**Effect of strain along [001] under uniaxial stress on the uniaxial stress of MoSiGe (I4mm)**

The aim is to find the strain along [001] under uniaxial stress at which the uniaxial stress of MoSiGe (I4mm) reaches 4.934 GPa, within 0.500 GPa. This is determined by calculations with PBE in CP2K 2026.2. The admissible settings for a run are limited to -1.5, -0.75, +0.75 and +1.5 %.

The search begins at -0.75 %, where the result is -2.635 GPa. At this stage the result was too low. It is known that more stretching needs more tensile stress. Accordingly, the search moved to +0.75 %, where the calculated value was 2.418 GPa. The straight line through the two most recent points crosses the target at about +1.50 %. A run at +1.5 %, the nearest available setting, gives 4.640 GPa. The run at +1.5 % gives 4.640 GPa, which meets the target. In total, three runs were made.